### Selecting from crystals of space group Cm by mean nearest-neighbour distance

We seek, among 12 crystals of space group Cm, a crystal whose mean nearest-neighbour distance is 1.83 Å to within 0.03 Å. Each candidate is calculated in turn using LDA in CP2K.

The table lists the known mean atomic mass of every candidate.

| candidate | mean atomic mass (u) |
|---|---|
| Sc3AsTe5Se | 92.7 |
| Al8SiGe2C3 | 30.4 |
| GaBi2SbTe6 | 137.5 |
| Al2GaInSb4 | 90.7 |
| Al3Ga2InTe6 | 91.7 |
| Zn3CdHg2O6 | 67.1 |
| Si3Ge | 39.2 |
| Ge2BiSbTe5 | 123.8 |
| In3Ag3Te5Se | 115.4 |
| Al5InSb4As2 | 73.9 |
| Si5GeC4 | 26.1 |
| Zn2CdO3 | 48.5 |

Earlier results for crystals of space group Cm show that those with a higher mean atomic mass mostly have a larger mean nearest-neighbour distance. This guides the choice of the next candidate.

The first candidate is Al5InSb4As2. Its mean nearest-neighbour distance comes out as 2.54 Å. This result is too high. A crystal with a lower mean atomic mass is tried next. That is Al8SiGe2C3, with a mean atomic mass of 30.4 u. It gives 2.13 Å. The value exceeds the target, so the choice moves to a lower mean atomic mass. Si5GeC4 (26.1 u) gives 1.83 Å. The condition is satisfied, and the search is complete after three runs.